**Which biaxial strain in the (100) plane gives LuTa3O9 (P2_1/m) the wanted density**

I looked for the biaxial strain in the (100) plane that gives LuTa3O9 (P2_1/m) a density of 9.28 g/cm³, allowing 0.01 g/cm³ either way. The calculations use r2SCAN in VASP. The available runs cover -2.25, -1.5, -0.75 and 0 % and nothing in between.

At 0 % the result is 9.01 g/cm³.

At this point the value was too low, and it is known that stretching a crystal usually lowers its density. Following that, I tried -0.75 %, which gave 9.10 g/cm³.

By a linear estimate from the last two runs, the target lies near -2.25 %. I run the closest available setting, -2.25 %, and get 9.28 g/cm³.

This lies close enough to the target of 9.28 g/cm³, and I stopped after three runs.

For reference, here are all the runs from this entry, in the order they were made.

```
strain (%)  density (g/cm³)
0                      9.01
-0.75                  9.10
-2.25                  9.28
```